Among 11 crystals of 5 elements, we want the one that reaches an effective electron mass of 0.212 mₑ, within 0.020 mₑ. We compute the effective electron mass with PBEsol+U in VASP, one crystal after another.

Earlier calculations already give the band gap of each candidate, so we list them here.

| candidate | band gap (eV) |
|---|---|
| MgZnSiGeP4 (I-4) | 1.232 |
| ZnAlGa3CdO8 (R3m) | 2.323 |
| Mg2ZnHgTe3S (Cm) | 1.020 |
| ZnAl3GaCdO8 (R3m) | 2.915 |
| ZnAl2Ga2CdO8 (Imm2) | 2.594 |
| ZrHfTiGeO8 (P222) | 3.087 |
| MgZnAlCuTe4 (I-4) | 1.643 |
| BaSrZrTiO6 (F-43m) | 2.718 |
| BaSrZnTeO6 (F-43m) | 1.094 |
| Mg2ZnHgTeS3 (Cm) | 1.336 |
| Mg2ZnHgTe2S2 (Fmm2) | 0.950 |

Among crystals of 5 elements, a larger band gap mostly goes with a larger effective electron mass, judging by earlier results. That guides our choice here.

We start with MgZnSiGeP4, and its effective electron mass comes out at 0.434 mₑ. Since we're above the target, we try Mg2ZnHgTe2S2, with its smaller band gap of 0.950 eV. It gives 0.137 mₑ. Fitting a straight line to the last two results, we land at a band gap of roughly 1.021 eV. Among those left, Mg2ZnHgTe3S is closest with 1.020 eV, and it gives 0.119 mₑ. For Mg2ZnHgTe3S, the value drifts away from the target, which tells us band gap is not the only thing that counts. We carry on with the search. Since we're below the target, we try BaSrZnTeO6, with its larger band gap of 1.094 eV. It gives 0.224 mₑ. That matches what we want, so this crystal is our answer.